**Search for a target mean nearest-neighbour distance among crystals that contain aluminium**

The search seeks, among 12 crystals that contain aluminium, one with a mean nearest-neighbour distance of 2.4201 Å to within 0.0030 Å, calculating each candidate in turn with GFN1-xTB in tblite 0.8.0. For each candidate the mean atomic mass is known beforehand:

| candidate | mean atomic mass (u) |
|---|---|
| Al4As3N (I-42m) | 43.34 |
| Al6SbAs4P (Cm) | 51.19 |
| Al3Ga2BiAs4 (R3m) | 72.91 |
| Al7As3P4 (Cm) | 38.40 |
| Al4AsP3 (P6_3mc) | 34.47 |
| Al3GaSbAs3 (Pmm2) | 62.15 |
| Al3In2As5 (R3m) | 68.52 |
| AlGa3As3P (Cm) | 61.49 |
| Al2Ga4SbAs5 (Pm) | 69.10 |
| AlGaIn2AsP3 (R3m) | 61.77 |
| Al2Ga3InAs6 (P31m) | 68.96 |
| Al3Ga2As2P3 (Cm) | 46.32 |

Earlier results for crystals that contain aluminium show that those with a higher mean atomic mass mostly have a larger mean nearest-neighbour distance, which guides the choice of candidates.

1. Starting with AlGaIn2AsP3, the result is 2.4512 Å.
2. Too high, so the search turns to a lower mean atomic mass, choosing AlGa3As3P (61.49 u), which gives 2.4309 Å.
3. To lower the result, Al6SbAs4P, with a lower mean atomic mass of 51.19 u, is calculated next: 2.3952 Å.

The results so far and the search rule place the sought crystal at a mean atomic mass between 51.19 u and 61.49 u, but none of the remaining candidates falls in this range. The closest result, 2.4309 Å, was obtained for AlGa3As3P.